Calculations with r2SCAN+D3(BJ) in the unnamed code were used to find the biaxial strain in the (10-10) plane at which PtS2 (CdI2 type) has a strain normal to the plane of −1.43 %, within 0.10 %. No setting other than -3, -1.5, +1.5 and +3 % is accessible to the calculations.

The first run, at −3 %, gave 1.56 %. So far the result is too high. It is known that a crystal that is stretched in a plane usually gets thinner across it. The search therefore moves to +1.5 %. There the value is −0.71 %. From the last two runs, a linear estimate puts the target at about +2.9 %. The run at the nearest setting, +3 %, yielded −1.38 %. This meets the tolerance. In total, the search required three runs.